**Crystals that contain strontium: looking for a given formation energy**

The task is to find which of 13 crystals that contain strontium has a formation energy of -0.7254 eV/atom, within 0.1000 eV/atom. We calculate the formation energy for one candidate at a time with r2SCAN in VASP.

The table below lists the mean nearest-neighbour distance of each candidate, taken from earlier calculations.

```
candidate      structure  mean nearest-neighbour distance (Å)
SrCaPCl           P4/mmm                                2.878
SrPt2O6            P-31m                                2.039
Ba2SrZr2SnO9        Cmmm                                2.236
NaSr2SiI            P4mm                                3.050
SrZrN2              R-3m                                2.370
Sr2ZrNbO6           I4/m                                2.155
SrAgSCl           P4/nmm                                2.798
SrZrAl2O6          I-42m                                1.979
BaSr2Si6N2O12        P-3                                1.760
SrLiNb2O6           Cmmm                                2.115
Sr2CuWO6           Fm-3m                                2.108
SrTiO3              Imma                                2.098
SrInSn          P6_3/mmc                                3.076
```

The choice is guided by what earlier results show for crystals that contain strontium: where the mean nearest-neighbour distance is larger, the formation energy is mostly higher as well.

The first candidate is SrTiO3, and its formation energy comes out as -3.4976 eV/atom.

That is too low, so we move to a crystal with a larger mean nearest-neighbour distance: SrInSn, at 3.076 Å. It gives -0.6346 eV/atom.

That matches the target within the tolerance, and the search ends with this crystal.